The biaxial strain in the (0001) plane is varied for SnS2 (CdI2 type). The aim is an effective hole mass of 0.81 mₑ, with a tolerance of 0.02 mₑ. GPAW computes each run with PBEsol+D3. We can run the calculation at -0.8, 0, +0.8 and +1.6 %, and at no other setting.

At 0 %, the first run yields 0.61 mₑ.

Too low. A single run cannot show the direction. The next run is at -0.8 %. It yields 0.82 mₑ.

The target of 0.81 mₑ is met within the tolerance. The search stops here.